### Search among crystals that contain magnesium for a given elastic constant C13

Among 10 crystals that contain magnesium, one with an elastic constant C13 of 25 GPa, within 3 GPa, is to be found. Candidates are calculated one at a time with MACE-MPA-0 in MACE.

Values of formation energy from earlier calculations are given for each candidate in the table below.

```
candidate	structure	formation energy (eV/atom)
MgSc2HfO6	R3	-3.500
Li7Mg	P-6m2	-0.014
MgHgO2	P3m1	-1.493
MgCdO2	P3m1	-1.914
MgCd2Ag4Sn	R-3m	-0.079
Mg3HgTe2S2	P3m1	-0.878
Mg5TeS4	R-3m	-1.260
MgGa2N2	R-3m	-0.446
MgZnO2	P3m1	-2.169
Mg2ZrTiO6	R3	-3.159
```

Among crystals that contain magnesium, a higher formation energy has mostly gone with a lower elastic constant C13 in earlier results. The choice is guided by this.

1. The search starts with MgCdO2, for which an elastic constant C13 of 68 GPa is obtained.
2. The result is too high, so a crystal with a higher formation energy is taken next: MgGa2N2, with -0.446 eV/atom. It gives 10 GPa.
3. The last two results, joined by a straight line, point to a formation energy of about -0.826 eV/atom. Nearest among those left is Mg3HgTe2S2 (-0.878 eV/atom), which gives 27 GPa.

This crystal meets the target. The search was completed in three runs.